Search over strain along [010] under uniaxial stress for a target transverse strain in Mg2PN3 (Cmc2_1)

We looked for the strain along [010] under uniaxial stress at which Mg2PN3 (Cmc2_1) has a transverse strain of -0.717 %, to within 0.080 %, using r2SCAN in VASP. Calculations could be set up at -2.4, -1.2, +1.2 and +2.4 % and at no other settings.

At +1.2 %, the first calculation gave -0.389 %. Because a crystal that is stretched in one direction usually shrinks across it and the last result was too high, the next setting followed directly: +2.4 %. Its run gave -0.766 %. With that, the target was met and the search was closed.